Searching crystals of three elements for a wanted volume per atom

We search 8 crystals of three elements for one with a volume per atom of 10.7 Å³, allowing 0.1 Å³ either way. Each candidate is calculated on its own, with r2SCAN+D3(BJ) in VASP. Here is the mean atomic mass of each candidate, which is already known:

| candidate | mean atomic mass (u) |
|---|---|
| H11NO4 (P1) | 5.6 |
| Ge2Sb2Te5 (P-3m1) | 114.1 |
| HfMoC2 (P4/mmm) | 74.6 |
| Si8HC8 (Pm) | 18.9 |
| H13O6F (P1) | 6.4 |
| MnAl2O4 (spinel) | 24.7 |
| BaTiO3 (R3m) | 46.6 |
| KMgF3 (cubic perovskite) | 24.1 |

For crystals of three elements, a higher mean atomic mass mostly goes with a larger volume per atom, as earlier results show. That helps us decide which candidate to try.

We begin with Ge2Sb2Te5, and the result is 29.8 Å³. We are above the target, which points to a lower mean atomic mass. The next candidate is H13O6F, with a mean atomic mass of 6.4 u, and it gives 10.7 Å³. That is the crystal we wanted. The search ends here.